# Looking through crystals that contain zirconium for the right mean nearest-neighbour distance

Among 9 crystals that contain zirconium, we are looking for a mean nearest-neighbour distance of 2.7377 Å, within 0.0300 Å, calculating one candidate after another with PET-OMAD-S in UPET 0.3.1. Here is the mean atomic mass of each candidate, which we already know:

```json
[
  {"candidate": "Zr3HfSi4 (Pmmm)", "mean atomic mass (u)": 70.56},
  {"candidate": "ZrTi2VSi4 (Pmm2)", "mean atomic mass (u)": 43.78},
  {"candidate": "ZrTiVN (P-6m2)", "mean atomic mass (u)": 51.01},
  {"candidate": "ZrHfTi2O8 (P1)", "mean atomic mass (u)": 41.12},
  {"candidate": "ZrTaGe2 (R-3m)", "mean atomic mass (u)": 104.36},
  {"candidate": "ZrHf2TiO8 (C222)", "mean atomic mass (u)": 52.01},
  {"candidate": "ZrHf2CN2 (I4mm)", "mean atomic mass (u)": 81.37},
  {"candidate": "CaZrO3 (cubic perovskite)", "mean atomic mass (u)": 35.86},
  {"candidate": "ZrSn3S8 (R-3m)", "mean atomic mass (u)": 58.65}
]
```

Previous calculations on crystals that contain zirconium show a pattern: where the mean atomic mass is higher, the mean nearest-neighbour distance is mostly larger as well. This steers our choice.

We began with ZrTi2VSi4, whose mean nearest-neighbour distance comes out at 2.5597 Å. Since we fell short, the next candidate is ZrSn3S8, whose mean atomic mass is higher at 58.65 u. It comes out at 2.5693 Å. To bring the value up to the target, we chose a crystal with a higher mean atomic mass, namely Zr3HfSi4 at 70.56 u. The result is 2.7248 Å. So this is the crystal we were looking for, and the search ends after three runs.